This search looked for the pressure that brought the volume per atom of MgZnSe2 (R3m) to 23.047 Å³, with a tolerance of 0.100 Å³, using PET-OMAD-S in UPET 0.3.1. Calculations could be carried out only at 0, 1.5, 3, 4.5 and 6 GPa.

Starting at 0 GPa, the calculated value was 24.223 Å³. The current value was too high, and pressure lowers the volume per atom. Accordingly, 1.5 GPa was chosen as the next setting. Its run gave 23.579 Å³. A straight line through the last two runs reached the target at about 2.7 GPa. The nearest setting available was 3 GPa, which gave 23.019 Å³. The tolerance was met at this point, and the search ended.